Finding the pressure that gives Mg (hcp) a desired lattice parameter c

Suppose we need the lattice parameter c of Mg (hcp) to be 5.14 Å, within 0.01 Å. Calculations with r2SCAN in VASP tell us which pressure achieves this. Calculations are available only at the following settings: 0, 1.5, 3 and 6 GPa.

The first run, at 3 GPa, gives 5.03 Å. With the result too low, we can rely on a simple physical fact: pressure usually shortens the lattice parameters. The setting that this suggests next is 1.5 GPa, and it gives 5.08 Å.

Following a straight line through the previous two results leads to about -0.3 GPa, so the next run is at 0 GPa. It gives 5.14 Å. This is close enough to 5.14 Å to end the search, which took three runs in total.